# Target band gap search in crystals of space group Amm2

Sought here is a crystal among 13 crystals of space group Amm2 with a band gap of 1.1 eV, within 0.1 eV. Values come from PBEsol in Quantum ESPRESSO 7.5, one candidate at a time. All crystal structures had been relaxed with PBE before these calculations. The table below lists the mean atomic mass of each candidate, which is already known.

| candidate | mean atomic mass (u) |
|---|---|
| Zr3TiO8 | 37 |
| RbLiTa2O6 | 55 |
| YVCoCu | 66 |
| Zr3Hf2TiC2N4 | 63 |
| CaTiO3 | 27 |
| SrTiO3 | 37 |
| Al2Ga2AsP3 | 45 |
| NaLiTa2O6 | 49 |
| KLiTa2O6 | 50 |
| Al2In2AsP3 | 56 |
| Ba2ScNbO6 | 51 |
| In4SbAs3 | 101 |
| SrCaZr2O6 | 41 |

The choice is guided by earlier results for crystals of space group Amm2: where the mean atomic mass is higher, the band gap is mostly smaller.

1. The first candidate is Al2Ga2AsP3, and its band gap comes out as 1.3 eV.
2. Since the result exceeds the target, NaLiTa2O6 follows, with a higher mean atomic mass of 49 u, and yields 2.5 eV.
3. The result for NaLiTa2O6 moved away from the target, against the rule of thumb, so mean atomic mass is not all that counts. The search goes on. With the value too high, YVCoCu is tried next for its higher mean atomic mass of 66 u. Result: 0.0 eV.
4. Linear estimate: a mean atomic mass near 59 u. The closest remaining candidate is Al2In2AsP3 at 56 u, which yields 1.1 eV.

This is the crystal that was looked for. It meets 1.1 eV, and the search needed four runs.